Using PET-OMAD-S in UPET 0.3.1, we go through 11 crystals of space group R3m one at a time, looking for an elastic constant C13 of 31 GPa within 2 GPa.

Earlier calculations give us the mean nearest-neighbour distance of every candidate, listed below.

| candidate | mean nearest-neighbour distance (Å) |
|---|---|
| Ga2In5N7 | 2.071 |
| Ga4In3Sb7 | 2.692 |
| Hg5Te2Se2S | 2.666 |
| Al5In2P7 | 2.387 |
| Al2B2Sb3As | 2.371 |
| TaVMoC2 | 2.100 |
| AlInAs2 | 2.501 |
| Ga2In5P7 | 2.468 |
| Ga2In5As7 | 2.563 |
| Tl3SbSe3 | 2.817 |
| ZnBeS2 | 2.150 |

Among crystals of space group R3m, a larger mean nearest-neighbour distance mostly goes with a lower elastic constant C13, according to earlier results. That helps us pick the next candidate.

Our first calculation, for Ga2In5N7, gives 85 GPa.

The value is too high. Going to a larger mean nearest-neighbour distance, the next candidate is Al2B2Sb3As at 2.371 Å, giving 45 GPa.

A straight line through the last two results puts the target at a mean nearest-neighbour distance of about 2.476 Å. Of those left, Ga2In5P7 comes nearest (2.468 Å), and it gives 40 GPa.

Drawing a straight line through the two latest results, we expect the target near a mean nearest-neighbour distance of 2.643 Å. We take Hg5Te2Se2S (2.666 Å) and get 32 GPa.

This crystal meets the target, and we stop after four runs.